At which biaxial strain in the (0001) plane does the mean nearest-neighbour distance of RuBiO3 (R3c) reach 2.1444 Å, within 0.0006 Å? We answer this with MACE-MPA-0 calculations in MACE 0.3.16. Only -1.6, -0.8, 0, +0.8 and +1.6 % can be chosen as settings for a run.

The first run, at 0 %, gives 2.1425 Å. So far the result is too low. We know that stretching a crystal usually moves its atoms apart, and this tells us which side to move to. The next setting is +0.8 %, and it gives 2.1456 Å. The target of 2.1444 Å falls between the results for 0 % and +0.8 %, but both miss it by more than the tolerance. Of the two, +0.8 % is closer, giving 2.1456 Å. Interpolating linearly between them, we would reach 2.1444 Å at about +0.49 %.